Using PET-MAD-S 1.6 in UPET 0.3.1, the share of Au replaced by Pt is varied until the mean nearest-neighbour distance of Au (fcc) lies within 0.006 Å of 2.820 Å. Runs are possible at 0, 25, 50, 75 and 100 % only, so the answer has to be one of these settings.

At 25 %, the first run yields 2.894 Å. The result lies above the target. To find out which way to move, the next run is made at 75 %, which gives 2.819 Å. This meets the target of 2.820 Å: at 75 %, the value is 2.819 Å, after two runs.